Exercise: at which pressure does the maximum zone-centre phonon frequency without LO shift of KNaAl2Ge2 (P4mm) reach 328 cm⁻¹, within 2 cm⁻¹? Calculations with PET-OMAD-S in UPET answer this. Only the settings 0, 2, 4, 6 and 8 GPa can be used for runs.

The first run, at 6 GPa, gives 352 cm⁻¹. This is too high, and one run cannot show which way to go, so a second run is made at 2 GPa. It gives 329 cm⁻¹. The result meets the target 328 cm⁻¹ within the tolerance, so no further run is needed.